# Finding a crystal with a chosen estimated Vickers hardness among crystals of three elements

Our search covers 13 crystals of three elements. The target is an estimated Vickers hardness of 6.8 GPa with a tolerance of 0.4 GPa. Each step is one calculation with PBEsol in the unnamed code. The bulk modulus of each candidate has been calculated before. These results are collected below.

| candidate | structure | bulk modulus (GPa) |
|---|---|---|
| Si2GeSn | P31m | 70.57 |
| In4SbP3 | R3m | 58.09 |
| Ga3InN4 | P3m1 | 169.62 |
| In3Sb2P | P3m1 | 48.11 |
| In3AsP2 | Imm2 | 62.98 |
| Ga3In2Sb5 | R3m | 47.13 |
| Ga3AlN4 | Pm | 192.05 |
| Ga7AsP6 | Cm | 82.56 |
| Al5AsP4 | I-4 | 83.87 |
| In2AsP | Pmn2_1 | 59.99 |
| Si8SnC3 | Cm | 126.67 |
| GaIn2Sb3 | I-4m2 | 45.15 |
| GaB3As4 | P3m1 | 112.06 |

In earlier results for crystals of three elements, crystals with a higher bulk modulus mostly show a higher estimated Vickers hardness. The choice of candidate follows this trend.

The first candidate is GaB3As4, which gives 11.8 GPa. The value is above the target. We therefore choose In4SbP3, which has a lower bulk modulus of 58.09 GPa, and obtain 3.6 GPa. From the last two points, a straight line gives a bulk modulus of about 79.15 GPa for the target. We pick Ga7AsP6, whose bulk modulus of 82.56 GPa is nearest, and obtain 7.8 GPa. The last two results define a straight line. It reaches the target at a bulk modulus of roughly 76.73 GPa, so we take Si2GeSn, with 70.57 GPa. The result is 6.8 GPa. The result lies within the tolerance, so we have found the crystal we wanted after four runs.